Using PET-OMat-S in UPET, we search for the biaxial strain in the (001) plane at which the mean nearest-neighbour distance of Sr2TiNbO6 (P4/mmm) equals 2.145 Å within 0.003 Å. Runs are possible only at -1.5, 0, +1.5 and +3 %.

We start at 0 % and obtain 2.151 Å. The value so far is too high. Since stretching a crystal usually moves its atoms apart, the next run used -1.5 %, which gave 2.137 Å. The search ends without a match. Between the neighbouring settings -1.5 % and 0 % the result crosses 2.145 Å, but neither falls within tolerance. 0 % comes closest, with 2.151 Å, and a straight line between the two gives about -0.6 %.